**Choosing among crystals of space group Pm by their densities**

Among 9 crystals of space group Pm, we look for one with a density within 0.4 g/cm³ of 7.0 g/cm³. Calculations with AM05 in SIESTA are run for one candidate at a time.

We already know the mean atomic mass of each candidate. The values are these:

```
candidate	mean atomic mass (u)
MgZn5Cd2O8	44
MgZn3Te2SeS	73
Ni2Pt2Si3Ge	83
SiGe5P8	46
ZnBe3SO3	22
V2W3C2N3	72
Hf3SiGe2N8	59
Nb2W3C2N3	80
Ta2W3C2N3	98
```

Earlier results for crystals of space group Pm show that those with a higher mean atomic mass mostly have a higher density. This guides the choice. For the first candidate, Ta2W3C2N3, the calculation gives 15.7 g/cm³. The result is above the target. We therefore turn to a crystal with a lower mean atomic mass, namely Hf3SiGe2N8 (59 u), and obtain 6.9 g/cm³. This crystal meets the target of 7.0 g/cm³ within the tolerance, so it is the one we wanted.